# Finding the biaxial strain in its plane that gives BiSbSe3 (single layer) a chosen maximum zone-centre phonon frequency without LO shift

The biaxial strain in its plane is adjusted until the maximum zone-centre phonon frequency without LO shift of BiSbSe3 (single layer) lies within 1.0 cm⁻¹ of 201.3 cm⁻¹. Each run uses PBEsol as implemented in VASP. The search is restricted to 0, +1, +2 and +4 %, since runs are possible at these settings alone.

A first calculation is made at +2 %. It yields 189.9 cm⁻¹. The result lies below the target. To find the direction, a second run follows at +1 %, giving 195.7 cm⁻¹. A linear estimate puts the target at roughly 0.0 %. The nearest setting, 0 %, gives 201.2 cm⁻¹. With 201.2 cm⁻¹ at 0 %, the target is reached. This took three runs.